### A search among crystals of space group R3m for a prescribed minimum optical phonon frequency

From a pool of 11 crystals of space group R3m, one candidate at a time is calculated with PET-OMat-S in UPET, with the goal of finding a minimum optical phonon frequency of 77.20 cm⁻¹ to within 5.00 cm⁻¹.

Earlier calculations provide the bulk modulus for every candidate, as summarised in the following table.

| candidate | bulk modulus (GPa) |
|---|---|
| Al5CoNi | 107.41 |
| Mg2Zn5CdSe8 | 50.54 |
| ZnAlSbS | 49.69 |
| VSiC2 | 196.21 |
| Cu4Ag3Pt | 126.29 |
| Nb3VWC5 | 295.65 |
| FeCo3Ni | 170.94 |
| ZnGeN2 | 141.95 |
| Ta2Nb3V2C7 | 289.34 |
| ZrNbSiB | 154.45 |
| ZrVWC2 | 219.66 |

Among crystals of space group R3m, previous calculations show that a higher bulk modulus generally accompanies a higher minimum optical phonon frequency. The selection is informed by this correlation. The search starts with ZrVWC2, yielding 108.52 cm⁻¹. The result is above the target, so FeCo3Ni, with a lower bulk modulus of 170.94 GPa, is calculated next and gives 75.47 cm⁻¹. As this matches the target within the tolerance, the crystal sought has been found and the search terminates.